Finding the thickness of a film with (110) faces that gives AlRu (CsCl type) a chosen mean nearest-neighbour distance

Using PBE in Quantum ESPRESSO 7.5, we search for the thickness of a film with (110) faces at which the mean nearest-neighbour distance of AlRu (CsCl type) comes to 2.5892 Å, allowing a deviation of 0.0008 Å. We can run the calculation only at 4.2, 8.5, 12.7 and 17 Å.

We start the search at 8.5 Å, which gives 2.5876 Å. This value is too low, and one run does not tell us which way to go, so we add a second run at 4.2 Å. It gives 2.5778 Å. The previous step moves away from the target. We therefore run at 12.7 Å, on the opposite side, and obtain 2.5897 Å. Here the result reaches the target of 2.5892 Å within the tolerance, and the search ends.